The question here is which of 8 crystals of space group I-42d has a formation energy of -0.332 eV/atom, within 0.060 eV/atom, with the formation energy calculated for one candidate at a time at the WC level in GPAW 26.7.0.

The mean nearest-neighbour distance of each candidate is known from earlier calculations and is listed in the following table.

\begin{tabular}{lr}
\hline
candidate & mean nearest-neighbour distance (Å) \\
\hline
GePbP2 & 2.4764 \\
AgBO2 & 1.7210 \\
Al2TeC & 2.1700 \\
ZnSnSb2 & 2.6711 \\
LiBO2 & 1.6081 \\
MgGeP2 & 2.3854 \\
CdSnSb2 & 2.7961 \\
AlAgS2 & 2.3266 \\
\hline
\end{tabular}

Since earlier results for crystals of space group I-42d show that those with a larger mean nearest-neighbour distance mostly have a higher formation energy, the mean nearest-neighbour distance of each candidate offered a guide to where its formation energy would lie.

The search starts with LiBO2, for which the calculation gives -2.449 eV/atom.

Because the last value is too low, GePbP2 is chosen next for its larger mean nearest-neighbour distance of 2.4764 Å, yielding 0.109 eV/atom.

On a linear estimate from the two latest results, the target corresponds to a mean nearest-neighbour distance of roughly 2.3267 Å, so AlAgS2 (2.3266 Å), the closest of those left, is calculated next and yields -0.770 eV/atom.

A straight line through the last two points indicates a mean nearest-neighbour distance of about 2.4012 Å, and MgGeP2, whose mean nearest-neighbour distance of 2.3854 Å is the nearest among the rest, returns -0.311 eV/atom.

This value matches the target of -0.332 eV/atom within the tolerance, so this crystal is the one sought.